## Which of the crystals of space group P-42m has the wanted maximum zone-centre phonon frequency without LO shift?

Among 10 crystals of space group P-42m, one with a maximum zone-centre phonon frequency without LO shift of 279.16 cm⁻¹, within 7.00 cm⁻¹, is wanted. The calculations are done with PET-OMat-S+D3(BJ) in UPET, candidate by candidate.

The mean nearest-neighbour distance of each candidate is known from earlier calculations and is listed below.

```
candidate  mean nearest-neighbour distance (Å)
Zn4TeSe2S                                2.422
Cd4Te2SeS                                2.647
Hg4Te2SeS                                2.671
Hg4TeSe2S                                2.645
CdHg3Cl8                                 2.525
Ga5CuS8                                  2.272
CdHg3Br8                                 2.654
Zn4Te2SeS                                2.452
Mg4Te2SeS                                2.561
AlGa2BN4                                 1.744
```

Among crystals of space group P-42m, earlier results suggest that the maximum zone-centre phonon frequency without LO shift is mostly lower when the mean nearest-neighbour distance is larger. The search makes use of this trend.

First, we calculate Hg4TeSe2S. The result is 224.17 cm⁻¹. Since the result is below the target, we look for a smaller mean nearest-neighbour distance. CdHg3Cl8, at 2.525 Å, gives 267.67 cm⁻¹. Drawing a straight line through the previous two points, the target should be near a mean nearest-neighbour distance of 2.493 Å. The nearest remaining candidate is Zn4Te2SeS, at 2.452 Å, which gives 265.40 cm⁻¹. The result for Zn4Te2SeS went the wrong way, despite the rule of thumb. The mean nearest-neighbour distance alone does not settle the question, so we keep searching. Since the result is below the target, we look for a smaller mean nearest-neighbour distance. Zn4TeSe2S, at 2.422 Å, gives 275.24 cm⁻¹. The search ends here, as this crystal matches what we were looking for.